## Finding the share of In replaced by Ga that gives In2SeS (P-6m2) a wanted lattice parameter c

Here we search for the share of In replaced by Ga that gives In2SeS (P-6m2) a lattice parameter c of 16.2694 Å, within 0.0200 Å, using PBE+D3(BJ) in GPAW. The choice is limited to 0, 25, 50 and 75 %, the only settings at which runs can be made.

We start at 50 % and get 16.1089 Å. We are too low, and a single run says nothing about the direction. So we also run at 25 %, which gives 16.2785 Å. That meets the target: 25 % gives 16.2785 Å, after two runs.